## Effective electron mass among crystals of four elements

Exercise: which of 9 crystals of four elements has an effective electron mass of 0.352 mₑ, within 0.030 mₑ? The effective electron mass is calculated one candidate at a time with PBEsol in VASP 6.6.1.

The table lists the band gap of every candidate, taken from earlier calculations.

```
candidate    structure  band gap (eV)
Zn3CdSeS3         Amm2          1.025
Y2ZrPbO6           R32          1.932
LaSc2BiO6          R32          1.849
Cs2SnI4Cl2      I4/mmm          0.361
La2LuAlO6         C2/m          3.770
NbPb2BiO6         Amm2          1.539
MgBe3HgS5          R3m          1.367
Hf2InTlO6         Amm2          2.606
Ba3Sn4PbO12       Pmm2          1.260
```

In earlier results for crystals of four elements, crystals with a larger band gap mostly have a larger effective electron mass. This rule, which applies to crystals of four elements, directs the search.

Start with Hf2InTlO6. The result is 0.718 mₑ. The result exceeds the target. We therefore choose MgBe3HgS5, whose band gap is smaller (1.367 eV), and obtain 0.331 mₑ. This crystal is the one sought, and the search ends.